We seek the strain along [0001] under uniaxial stress at which B6O (R-3m) has a mean nearest-neighbour distance of 1.5688 Å. A deviation of 0.0009 Å is accepted. The mean nearest-neighbour distance is calculated with MACE-MPA-0, using MACE. Calculations are available only at the following settings: -4.5, -3, -1.5 and 0 %.

We begin at 0 %. The result is 1.5716 Å.

So far the result is too high. It is known that stretching a crystal usually moves its atoms apart. The search therefore moves to -1.5 %. The value there is 1.5671 Å.

No available setting meets the target. The results for -1.5 % and 0 % enclose 1.5688 Å, yet both fall outside the tolerance. Of these, -1.5 % comes nearest, with 1.5671 Å. Linear interpolation places the target at about -0.9 %.